This entry records a search for the strain along a shortest lattice vector under uniaxial stress at which As2Se3 (single layer) attains an ionisation energy of 4.932 eV to within 0.004 eV, using PBE in GPAW. Before these calculations, each structure was relaxed with PBEsol. Calculations for this entry are available only at -1.6, -0.8, 0, +0.8 and +1.6 %.

At 0 %, the starting point, the calculation yields 4.956 eV. The result is above what is sought. To learn which way the setting should change, a second calculation is done at +0.8 %, which gives 4.985 eV. Taking a straight line through the previous two runs, the target falls at about −0.66 %, and the closest setting that can be used, −0.8 %, produces 4.933 eV. This meets the target of 4.932 eV within the tolerance, and the search is complete.